Among 10 crystals with the antifluorite structure, you look for a minimum optical phonon frequency of 228.6 cm⁻¹, with a tolerance of 8.0 cm⁻¹. The calculations run one by one in GPAW 26.7.0 with PBEsol. We start from known values. The next table gives the mean nearest-neighbour distance of each candidate from earlier work.

```json
[
  {"candidate": "Cd2C", "mean nearest-neighbour distance (Å)": 2.497},
  {"candidate": "Al2Mo", "mean nearest-neighbour distance (Å)": 2.609},
  {"candidate": "Ga2Pt", "mean nearest-neighbour distance (Å)": 2.567},
  {"candidate": "In2Pb", "mean nearest-neighbour distance (Å)": 3.129},
  {"candidate": "Na2S", "mean nearest-neighbour distance (Å)": 2.815},
  {"candidate": "Li2Se", "mean nearest-neighbour distance (Å)": 2.588},
  {"candidate": "Co2P", "mean nearest-neighbour distance (Å)": 2.214},
  {"candidate": "Hf2Co", "mean nearest-neighbour distance (Å)": 2.645},
  {"candidate": "Al2Pd", "mean nearest-neighbour distance (Å)": 2.552},
  {"candidate": "Rb2Te", "mean nearest-neighbour distance (Å)": 3.651}
]
```

Past results for crystals with the antifluorite structure guide the search. In these crystals a larger mean nearest-neighbour distance mostly means a lower minimum optical phonon frequency.

The first candidate is In2Pb, and its minimum optical phonon frequency comes out as 81.9 cm⁻¹. Too low, so you choose Cd2C, whose mean nearest-neighbour distance is smaller at 2.497 Å. The calculation gives 143.3 cm⁻¹. To raise the value, you take Co2P, with a smaller mean nearest-neighbour distance (2.214 Å), and obtain 308.2 cm⁻¹. After three runs, the search stops. The results and the search rule put the mean nearest-neighbour distance of the wanted crystal between 2.214 Å and 2.497 Å. No untried candidate falls in this window, so the search returns no crystal. Of all results, Co2P comes closest, with 308.2 cm⁻¹.